Target: a shear modulus of 45.78 GPa, within 2.00 GPa, among 12 crystals that contain silver. Calculations are PET-OMat-S in UPET 0.3.1, one candidate per run. Listing the formation energy of each candidate, taken from calculations done before:

| candidate | structure | formation energy (eV/atom) |
|---|---|---|
| In3Ni2Ag | Cmmm | -0.103 |
| Ag2As2Te2SeS3 | Cm | 0.022 |
| LiNiAgTe2 | C2/m | -0.077 |
| Hf2Ag | Cmmm | 0.102 |
| Al2NiAg | P-6m2 | -0.257 |
| TaNbAgMo3 | Cmm2 | 0.119 |
| AgAu2Pd2Pt | Amm2 | -0.047 |
| CoAgPdSn | Pm | -0.022 |
| Al3InAg4Te8 | C2 | -0.350 |
| AgPtW6 | Pm-3 | 0.287 |
| Ag2Ir3Ru5 | Cmmm | 0.402 |
| MnCuAgSiTe4 | I-4 | -0.094 |

From what I have seen before for crystals that contain silver, the formation energy and the shear modulus tend to rise together. I pick candidates on that basis. The first candidate is MnCuAgSiTe4, and its shear modulus comes out as 16.98 GPa. The result is below the target, so I picked Hf2Ag, with a higher formation energy of 0.102 eV/atom. Result: 28.37 GPa. Linear estimate: formation energy about 0.402 eV/atom. Nearest remaining: Ag2Ir3Ru5, 0.402 eV/atom. Result: 109.37 GPa. The linear estimate from the last two results is a formation energy of about 0.166 eV/atom. The closest remaining candidate is TaNbAgMo3, at 0.119 eV/atom, which gives 36.83 GPa. To bring the value up I chose AgPtW6, whose formation energy of 0.287 eV/atom is higher. Its result is 50.56 GPa. The search turns up nothing further. What I have so far, together with the rule behind the search, places the wanted formation energy between 0.119 eV/atom and 0.287 eV/atom. I have no untried candidate in that range. My closest result remains 50.56 GPa, for AgPtW6.